## The pressure needed for a chosen volume per atom in Fe4Co2NiPd (P4mm)

Target: a volume per atom of 11.53 Å³ for Fe4Co2NiPd (P4mm), with a tolerance of 0.02 Å³. We vary the pressure and calculate each case with PBEsol in VASP 6.6.1. The settings we can actually compute are 0, 2, 4 and 6 GPa, and no others.

The first run, at 2 GPa, gives 11.42 Å³.

We are too low at the moment. We know that pressure lowers the volume per atom. That points to 0 GPa, which gives 11.52 Å³. That is within the tolerance, so the search stops here.